# Looking for a crystal with a chosen volume per atom among crystals that contain lithium

I tried to identify which of 9 crystals that contain lithium has a volume per atom matching 12.4 Å³ within 0.3 Å³. For this I ran LDA calculations in Quantum ESPRESSO 7.5, one candidate at a time.

The table below lists the mean atomic mass of each candidate, which was already known.

```
candidate	mean atomic mass (u)
LiGa2AgTe4 (I-4)	95.58
LiAg2Ge (Heusler)	73.83
Li2CuO2 (C2/c)	21.88
LiNi2P2 (I4/mmm)	37.25
LiAgO (P6_3/mmc)	43.60
LiBS2 (I-42d)	20.47
Li2CuP (P6_3/mmc)	27.10
LiLaVAs2 (Pmmm)	69.33
Li4H3I (Pm-3m)	19.71
```

Since earlier results for crystals that contain lithium show that a higher mean atomic mass mostly means a larger volume per atom, I used the mean atomic mass to decide where to look next.

1. I started with LiLaVAs2, which gave 18.4 Å³.
2. The value was too high. I therefore picked LiNi2P2, with a lower mean atomic mass of 37.25 u, and got 12.3 Å³.

I took this crystal as the answer, having made two runs.